The task is to find the share of Ba replaced by Sr at which the entropy at 298 K of BaTe (rock salt) reaches 45.94 J/(K·mol of atoms), within 0.20 J/(K·mol of atoms). We answer this with PET-OMAD-S calculations in UPET. The available settings are 0, 25, 50, 75 and 100 %. Nothing in between can be computed.

The first run, at 75 %, gives 47.57 J/(K·mol of atoms).

That is too high. One run does not tell us which way to go, so we make a second run at 50 %, which gives 48.92 J/(K·mol of atoms).

Wrong direction. The next setting, 100 %, lies on the other side and gives 46.06 J/(K·mol of atoms).

This is within the tolerance of the target, so the search stops here.